Calculations with PET-OMat-S in UPET 0.3.1 were used to find the thickness of a film with (311) faces that brings the mean nearest-neighbour distance of Mg2Ge (antifluorite) to 2.6771 Å within 0.0060 Å. The computed settings are restricted to 5.8, 9.6, 13.4 and 17.3 Å.

At 17.3 Å, the first calculation yields 2.6944 Å.

A value that is too high at the very end of the range leaves only the settings on one side to be tried, and the search accordingly moved to 13.4 Å, where the result was 2.6793 Å.

This meets the target within the tolerance, so the search terminates.